This search covers 10 crystals that contain tellurium, and the aim is a maximum zone-centre phonon frequency without LO shift of 403 cm⁻¹ within 3 cm⁻¹. Candidates are calculated one by one with MACE-MPA-0+D3(BJ) in MACE.

Each candidate's mean atomic mass, known beforehand, appears in the table below.

| candidate | structure | mean atomic mass (u) |
|---|---|---|
| Zn4TeSe3 | Cm | 78 |
| Bi2Sb2Te3S3 | Cm | 114 |
| BiSb3Te3Se3 | Cm | 119 |
| Sb4Te3S3 | P2/m | 97 |
| Sb2Te2Se | R-3m | 116 |
| MgZn3CdTe5 | R3m | 97 |
| SrCa2Te3 | P-3m1 | 92 |
| Bi4Te3S3 | P2/m | 131 |
| Al2TeSe | R3m | 65 |
| ZnPb2Te2S | P3m1 | 128 |

Guiding the choice is a trend seen in earlier results for crystals that contain tellurium, where a higher mean atomic mass mostly goes with a lower maximum zone-centre phonon frequency without LO shift.

The search opens with Bi4Te3S3, which gives 226 cm⁻¹. Since the result is below the target, the next candidate has a lower mean atomic mass. The choice is Al2TeSe (65 u), which gives 403 cm⁻¹. With this result, the crystal sought has been found.